This entry records a search for the pressure at which AlGa3O6 (Cm) attains a band gap of 2.86 eV to within 0.02 eV, using PBE in VASP. For this question the available runs cover 0, 2, 4 and 8 GPa only.

At 0 GPa, the starting point, the calculation yields 2.48 eV. The opening run sat at the end of the available range and fell short of the target. Only one direction is left to try, so 4 GPa follows, with a result of 2.67 eV. A straight line through the last two runs reaches the target at about 8.0 GPa. The nearest available setting is 8 GPa, which gives 2.85 eV. This meets the target of 2.86 eV within the tolerance, and the search is complete.